### A search of crystals of space group P-1 for a chosen band gap

Calculations with PBE0@PBE in GPAW 26.7.0 are used, one candidate at a time, to find which of 15 crystals of space group P-1 reaches a band gap of 7.80 eV, allowing 0.20 eV. Atomic positions and cells were taken from a prior relaxation with PBE. What is known beforehand is the mean atomic mass of each candidate, as given below.

```
candidate,mean atomic mass (u)
Na4Zn2GeSnO8,33.9
Pb5TeS4,129.2
MgMoH2O5,22.5
Na4TeO5,30.0
MgZnO2,30.4
Na4SnO4,30.5
Li3AlMo2As2O14,27.9
Hf2SiSnO8,52.6
MgWH2O5,32.2
Mg2Al2O5,20.3
Y5Al3O12,35.9
Mg2B2O5,16.7
RuP4,45.0
Pb5SeS4,124.3
Pb10TeSeS8,126.8
```

Among crystals of space group P-1, a higher mean atomic mass has generally gone together with a smaller band gap in earlier results, which helps to decide which candidate to try. The first candidate is Pb10TeSeS8, with a calculated band gap of 1.58 eV. Since the result lies below the target, the next candidate should have a lower mean atomic mass. The crystal Mg2B2O5, with 16.7 u, gives 7.73 eV. The calculation for Mg2B2O5 gives 7.73 eV, close enough to 7.80 eV. In all, two runs were needed.